At which biaxial strain in the (001) plane does the volume per atom of ZrO2 (I4_1/amd) reach 14.729 Å³, to within 0.030 Å³? Calculations with PBE in CP2K can answer that. The calculations can only be run at a fixed set of settings: -1.5, 0, +1.5 and +3 %.

To begin with, a calculation at 0 % yields 14.572 Å³. It is well established that stretching a crystal usually gives it more volume. Given that the current value is too low, +1.5 % is the natural next choice, and it yields 14.737 Å³. This lands close enough to the target of 14.729 Å³, and the search stops there.